I ask at which biaxial strain in the (001) plane the mean nearest-neighbour distance of CdTe (zinc blende) reaches 2.818 Å, within 0.002 Å, and answer it with PBEsol calculations in Quantum ESPRESSO. The available settings are limited to 0, +1.2, +2.4 and +3.6 %. No other settings can be run.

The first run, at +3.6 %, gives 2.838 Å. With the value too high at this point, I use the fact that stretching a crystal usually moves its atoms apart. Accordingly I run +2.4 % next, which gives 2.830 Å.

The direction was right but the step too short. At +1.2 %, further on, the result is 2.823 Å. The linear estimate through the last two points is +0.3 %. Taking the nearest available setting, 0 %, I obtain 2.815 Å. No available setting meets the target. The neighbouring settings 0 % and +1.2 % give results on either side of 2.818 Å, and neither is close enough. I report 0 % as the closest, with 2.815 Å, and estimate by linear interpolation that the target would be reached at about +0.5 %.

Below, in order of execution, are all the runs covered in this entry.

```
strain (%)  mean nearest-neighbour distance (Å)
3.6                                       2.838
2.4                                       2.830
1.2                                       2.823
0                                         2.815
```